This section determines, by LDA calculations in FLEUR MaX-R8.1, the biaxial strain in the (100) plane for which the band gap of PtSnS4 (P2/m) is 0.647 eV, within 0.010 eV. The crystal structures were relaxed beforehand with PBE+D3(BJ), a different method from the one used for these values. Results may be obtained at -1, -0.5, 0, +0.5 and +1 %, but not at intermediate or other settings.

The initial run is made at -1 % and gives 0.703 eV.
At the limit of the range the value obtained was higher than required. The search therefore moves inward to -0.5 %, for which the calculation gives 0.649 eV.
This satisfies the tolerance. In total the search comprised two runs.